I want to know at what strain along [0001] under uniaxial stress the density of CoNiTe2 (P-3m1) comes to 8.50 g/cm³, within 0.01 g/cm³, and I determine this from PBE calculations run in Quantum ESPRESSO. I can run the calculation at -2, -1, 0, +1 and +2 % and at no other setting.

Starting point: 0 %, with a result of 8.45 g/cm³.

The value so far is too low. Since stretching a crystal usually lowers its density, I moved to -2 %, which gave 8.52 g/cm³.

A straight line through the last two runs reaches the target at about -1.4 %. The nearest available setting is -1 %, which gives 8.49 g/cm³.

This value is acceptable, and I stopped the search.